Among 11 crystals of space group P-43m, which one comes to a minimum optical phonon frequency of 233 cm⁻¹, within 8 cm⁻¹? To find out, PBEsol calculations are run in VASP, one crystal at a time.

Earlier calculations give the following values of mean nearest-neighbour distance for the candidates.

| candidate | mean nearest-neighbour distance (Å) |
|---|---|
| Al4PN3 | 1.9922 |
| KSrIn3P4 | 2.7515 |
| Ga3InAs4 | 2.4834 |
| AlB3N4 | 1.6367 |
| InB3Sb4 | 2.3877 |
| ZnCd3Se4 | 2.5251 |
| VCu3Te4 | 2.5358 |
| In4AsN3 | 2.2511 |
| TaCu3S4 | 2.3177 |
| Hg4Se3S | 2.6003 |
| Zn3CdSe4 | 2.4750 |

In previous results for crystals of space group P-43m, the minimum optical phonon frequency is mostly lower when the mean nearest-neighbour distance is larger. That trend guides which candidate to try.

We start with InB3Sb4. Its minimum optical phonon frequency comes out as 67 cm⁻¹. Too low, so a smaller mean nearest-neighbour distance is wanted next. Al4PN3, with 1.9922 Å, gives 236 cm⁻¹. This crystal is the one that was looked for, so the search stops here.